I looked for the pressure at which the mean nearest-neighbour distance of Cs2Pb2I3Cl3 (P-4m2) comes to 2.972 Å, within 0.010 Å, using r2SCAN+rVV10 in the unnamed code. We can only run the calculations at 0, 1.5, 3 and 6 GPa.

The first run, at 0 GPa, gives 3.165 Å. The value so far is too high. Since pressure usually brings the atoms closer together, the next run was 3 GPa, which gave 3.047 Å.

Drawing a straight line through the last two results puts the target near 4.9 GPa. I ran the nearest setting, 6 GPa, and got 2.971 Å. This meets the target of 2.972 Å within the tolerance, and the search stops after three runs.